# Selection among crystals that contain zinc by effective electron mass

The aim is to identify which of 16 crystals that contain zinc has an effective electron mass of 0.439 mₑ, within 0.010 mₑ. The effective electron mass is calculated for one candidate at a time, using PBEsol in VASP. The crystal structures used in these calculations had previously been relaxed with PBE. For all candidates, the band gap has already been calculated. The values are collected below.

| candidate | structure | band gap (eV) |
|---|---|---|
| MgZnSn4O10 | Amm2 | 1.18 |
| MgZnSi2O6 | R3 | 4.21 |
| Ca2MgZn3O6 | R3 | 1.62 |
| ScZnGaO4 | Imma | 2.46 |
| Zn3P2O8 | C2/c | 3.33 |
| Mg4ZnO5 | R-3m | 3.14 |
| Mg2Zn3CdSe5S | P3m1 | 1.00 |
| ZnBe3Te2S2 | R3m | 1.56 |
| Mg2Zn2Cd2Se5S | P3m1 | 0.91 |
| ZnPbSeS | P3m1 | 0.73 |
| MgZnCdTe3 | P3m1 | 0.89 |
| MgZnCdO3 | P3m1 | 0.44 |
| MgZn3CdS5 | R3m | 1.45 |
| Zn5TeS4 | I-4m2 | 0.84 |
| MgZn2Se3 | P3m1 | 1.31 |
| ScZn2Ga3O8 | R-3m | 2.32 |

The selection of candidates is guided by earlier results for crystals that contain zinc, in which a larger band gap mostly goes with a larger effective electron mass.

1. The first calculation is carried out for MgZn3CdS5 and yields an effective electron mass of 0.162 mₑ.
2. The value lies below the target. The search therefore moves to Zn3P2O8, whose band gap of 3.33 eV is larger, and obtains 0.438 mₑ.

This crystal is therefore the one sought, and the search ends after two runs.